Exercise: which of 14 films that contain beryllium has an electron affinity of 1.15 eV, within 0.10 eV? The electron affinity is calculated one candidate at a time with HSE06@PBE in GPAW 26.7.0. The geometries used here come from an earlier relaxation with PBEsol. Values of band gap for the candidates, known from earlier calculations, are given in the table.

\begin{tabular}{lrrr}
\hline
candidate & crystal structure & film & band gap (eV) \\
\hline
K2Be2AsP(11-20) & P-6m2 & 3.8 Å & 2.22 \\
Mg2Be4P3N(010) & Cm & 5.3 Å & 1.48 \\
MgBeO2(11-20) & P3m1 & 13.5 Å & 5.00 \\
ZnBe2CdTe3Se(010) & Cm & 6.2 Å & 2.34 \\
ZnBeTeS(010) & Cm & 9.7 Å & 2.85 \\
LiBeBO3(010) & P-1 & 11.9 Å & 6.31 \\
Be5Sn5Sb4P6(110) & – & 10 Å, Sb at the surface & 0.86 \\
Be3Te2O(110) & – & 12 Å, O at the surface & 1.37 \\
Be3Te2Se(110) & – & 12 Å, Se at the surface & 2.36 \\
BeTe(110) & zinc blende & 17.8 Å & 2.23 \\
BeSe(110) & zinc blende & 10.9 Å & 3.22 \\
BeO(11-20) & wurtzite & 6.7 Å & 7.47 \\
BeSnP2(110) & I-42d & 9.5 Å & 1.05 \\
Mg2BeSi3N6(110) & – & 10 Å, Be at the surface & 4.19 \\
\hline
\end{tabular}

For films that contain beryllium, earlier results indicate that the electron affinity is mostly smaller where the band gap is larger. The choice of candidates follows this trend.

1. A first calculation, for ZnBe2CdTe3Se(010), yields an electron affinity of 3.63 eV.
2. This result is too high. A crystal with a larger band gap is tried next. That is LiBeBO3(010), with a band gap of 6.31 eV. It gives 1.16 eV.

This crystal is the one sought, and the search ends.